### Finding the pressure that gives BeSe (NiAs type) the wanted minimum direct gap

The question here is what pressure brings the minimum direct gap of BeSe (NiAs type) to 2.49 eV, to within 0.01 eV. Calculations with LDA in VASP answer it. Calculations were possible at 0, 2, 4, 6 and 8 GPa, and at no other settings.

Starting point 2 GPa, result 2.46 eV. The value is below the target, but one run says nothing about the slope. A second run at 6 GPa gives 2.52 eV. The last two runs, joined by a straight line, hit the target at roughly 4.0 GPa. 4 GPa is the nearest setting I can use, and it gives 2.49 eV. That is within the tolerance, so the search stops here.